The task is to find the strain along [001] under uniaxial stress at which Si5Ge (Imm2) has a band gap of 0.771 eV, within 0.020 eV. Each trial is a GLLB-SC calculation in GPAW 26.7.0. Before these calculations were made, each structure was relaxed using PBEsol. Runs are available at 0, +1, +2 and +3 % only, so the answer must be sought among these settings.

A first calculation at +1 % yields 0.897 eV. Since the result is too high and its trend is not yet known, a second calculation is carried out at +3 %, giving 0.720 eV.

A linear estimate from the last two runs puts the target at roughly +2.4 %. The nearest setting we can use is +2 %, and there the result is 0.810 eV. The search therefore ends without a setting that satisfies the tolerance. Settings +2 % and +3 % are neighbours and their results bracket 0.771 eV, yet both miss it by too much. The best we can offer is +2 %, with 0.810 eV, and a linear estimate puts the target at about +2.4 %.